The question was at which biaxial strain in the (0001) plane the density of Na3LiICl3 (R3m) reaches 2.75 g/cm³, within 0.01 g/cm³. It was answered by calculations with SevenNet-l3i5+D3(BJ) in SevenNet. Runs can only be carried out at the following settings: -1, 0, +1 and +2 %.

A value of 2.81 g/cm³ was obtained from the first run, at 0 %. It is known that stretching a crystal usually lowers its density. With the current value too high, the search was therefore moved to +2 %, where 2.75 g/cm³ was found. This agrees with the target of 2.75 g/cm³ within the tolerance. In total, two runs were made.